Question: which strain along [110] under uniaxial stress gives MgGa4CdO8 (F-43m) a transverse strain of 0.33 %, to within 0.06 %? Runs with MACE 0.3.16 at the MACE-MPA-0 level settle it. No setting other than -2, -1, +1 and +2 % can be run.

At +2 %, the starting value is −0.63 %. With the value too low and given that a crystal that is stretched in one direction usually shrinks across it, the search continues at −1 %: 0.32 %. This lies close enough to the target of 0.33 %, and the search is complete after two runs.